**Finding the biaxial strain in the (001) plane at which SiSn (C2/c) has a given maximum zone-centre phonon frequency without LO shift**

The task is to find the biaxial strain in the (001) plane at which SiSn (C2/c) has a maximum zone-centre phonon frequency without LO shift of 464.94 cm⁻¹. A deviation of 0.60 cm⁻¹ is allowed. Each run is a calculation with PBE, done in Quantum ESPRESSO. The runs can be done at -1, -0.5, 0, +0.5 and +1 %. No other settings are possible.

The first setting is 0 %. The value there is 458.68 cm⁻¹.

This is too low. One run does not show which way to go. So a second run is made at -0.5 %. It gives 461.85 cm⁻¹.

Draw a straight line through the last two results. It meets the target near -0.99 %. We run at -1 %, the closest setting. The result is 465.01 cm⁻¹.

This is within the tolerance, so the search ends.

We now collect the runs in one table. They appear in the order in which they were made.

| strain (%) | max. phonon at Γ, no LO shift (cm⁻¹) |
|---|---|
| 0 | 458.68 |
| -0.5 | 461.85 |
| -1 | 465.01 |